We ask at which biaxial strain in the (111) plane the band gap of Li3ClO (Pm-3m) reaches 6.418 eV, within 0.006 eV, and answer with HSE06 calculations in VASP 6.6.1. The structures come from a prior relaxation with PBEsol. Runs are available at 0, +0.75, +1.5 and +2.25 % and at no other setting.

At 0 %, the first calculation yields 6.460 eV. The opening run at the edge of the range returns a value above the target. That leaves settings on one side only, and +0.75 % comes next, with a result of 6.432 eV. The step helps but not enough. A run further on, at +2.25 %, returns 6.365 eV. Since the results at +0.75 % and +2.25 % bracket the target, the next run uses +1.5 %, which lies between them, and yields 6.401 eV. Between +0.75 % and +1.5 %, two adjacent settings, the result passes through 6.418 eV. Neither setting comes within the tolerance, and the search ends here. +0.75 % lies closest with 6.432 eV. A straight line through both results meets the target at about +1.09 %.